For LuCuSn (P6_3mc), the volume per atom should come to 20.249 Å³, within 0.040 Å³, and the task is to find the biaxial strain in the (10-10) plane that does this. Calculations are made with r2SCAN in VASP. Runs are possible only at the following settings: -1.6, -0.8, 0, +0.8 and +1.6 %.

Starting at 0 %, the calculation gives 20.493 Å³. So far the result is too high. It is known that stretching a crystal usually gives it more volume. That points to -0.8 % as the next setting, and it gives 20.268 Å³. With this result inside the tolerance, the search is complete after two runs.